So we have 12 crystals that contain lead to pick from. Target volume per atom: 20.13 Å³, tolerance 0.60 Å³. Calculations are LDA in SIESTA 5.4.2, one crystal at a time. What we know going in is the mean atomic mass of every candidate:

```json
[
  {"candidate": "Sn3Pb4Se7", "structure": "R3m", "mean atomic mass (u)": 124.12},
  {"candidate": "RhPb", "structure": "P6/mmm", "mean atomic mass (u)": 155.06},
  {"candidate": "PbAs2O6", "structure": "P-31m", "mean atomic mass (u)": 50.34},
  {"candidate": "LiGePb", "structure": "P6_3/mmc", "mean atomic mass (u)": 95.59},
  {"candidate": "ZnPbS2", "structure": "I4/mcm", "mean atomic mass (u)": 84.17},
  {"candidate": "MoPb2", "structure": "P6_422", "mean atomic mass (u)": 170.12},
  {"candidate": "CdPbSe2", "structure": "P6_3mc", "mean atomic mass (u)": 119.39},
  {"candidate": "Ba2TiPbO6", "structure": "Fm-3m", "mean atomic mass (u)": 62.57},
  {"candidate": "MgPbS2", "structure": "R-3m", "mean atomic mass (u)": 73.91},
  {"candidate": "Si2Ge3Pb", "structure": "I-4m2", "mean atomic mass (u)": 80.21},
  {"candidate": "Ba3Ta2PbO9", "structure": "P-3m1", "mean atomic mass (u)": 75.01},
  {"candidate": "Mg2PbTe2Se", "structure": "Imm2", "mean atomic mass (u)": 98.33}
]
```

Earlier results on crystals that contain lead tell us something. Mean atomic masses and volumes per atom mostly rise together there. A higher mean atomic mass points to a larger volume per atom. That guides the search.

1. First candidate: Sn3Pb4Se7. Result: 27.34 Å³.
2. The value is too high, so we move to a lower mean atomic mass. We take ZnPbS2 (84.17 u) and get 19.91 Å³.

That is within the tolerance of the target. So we have found it, after two runs.